## Finding a target band gap among crystals that contain scandium

The task: find, among 11 crystals that contain scandium, one with a band gap of 1.15 eV, to within 0.20 eV. Each candidate is calculated separately with r2SCAN in VASP 6.6.1.

Earlier calculations give the mean nearest-neighbour distance of each candidate:

| candidate | structure | mean nearest-neighbour distance (Å) |
|---|---|---|
| LaScP2 | P4/mmm | 2.8612 |
| ScGa2InO6 | P-3m1 | 1.9820 |
| Y2ScAlN4 | I4/mmm | 2.2588 |
| ScAg2BiS4 | P2/m | 2.6905 |
| LaScNb2O8 | I-4 | 1.9541 |
| Na2ScTlCl6 | P4/mmm | 2.7306 |
| ScInAu2 | Heusler | 2.9205 |
| LuScB2S6 | R-3 | 1.9813 |
| KScO2 | R-3m | 2.2942 |
| YScBN3 | Imm2 | 1.9312 |
| LaSc2AlO6 | P4/mmm | 2.1662 |

We use a trend from earlier results. In crystals that contain scandium, the band gap is mostly smaller when the mean nearest-neighbour distance is larger. For LaScNb2O8, the first candidate, the band gap is 3.93 eV. The result is above the target. Next: a crystal with a larger mean nearest-neighbour distance, namely ScAg2BiS4 (2.6905 Å). Result: 1.10 eV. The result is within the tolerance of the target. We have found the crystal.